The task: find the biaxial strain in the (100) plane that gives Co2P (Pnma) a density of 8.131 g/cm³, within 0.008 g/cm³. We use PBEsol in VASP. Only the settings -1.2, 0, +1.2 and +2.4 % are available for a run, and the search stays within them.

The first run, at +2.4 %, gives 7.966 g/cm³.

So far the value is too low. We know that stretching a crystal usually lowers its density. This points to +1.2 % as the next setting, and it yields 8.005 g/cm³.

Still not far enough, so the search moves further to 0 %, which gives 8.064 g/cm³.

The last two runs, joined by a straight line, point to about -1.4 %. At -1.2 %, the nearest available setting, we find 8.133 g/cm³.

With this value inside the tolerance, no further run is needed.